## A search of crystals of two elements by transverse speed of sound

Among 10 crystals of two elements, I searched for one with a transverse speed of sound of 2.040 km/s, within 0.080 km/s. The calculations used r2SCAN in VASP 6.6.1, one candidate per run.

I looked up the mean nearest-neighbour distance for each candidate in earlier calculations. The table below lists them.

| candidate | mean nearest-neighbour distance (Å) |
|---|---|
| ZrAl (P4/mmm) | 2.9901 |
| Mn3Fe (Cu3Au type) | 2.4431 |
| EuO (rock salt) | 2.5184 |
| SiC (P-6m2) | 1.7684 |
| SiO2 (I-42d) | 1.6127 |
| HfS2 (Pca2_1) | 2.5186 |
| PdAs2 (Pa-3) | 2.4537 |
| BaS2 (C2/c) | 2.4592 |
| Cr2Ga (I4/mmm) | 2.4405 |
| HfIr (P4/mmm) | 2.8335 |

The choice was guided by earlier results for crystals of two elements. In those, a larger mean nearest-neighbour distance mostly came with a lower transverse speed of sound. EuO came first. Its transverse speed of sound is 2.690 km/s. The value is too high. Next came HfIr, with a larger mean nearest-neighbour distance of 2.8335 Å. That gives 2.007 km/s. This is the one. The search among the crystals stops here.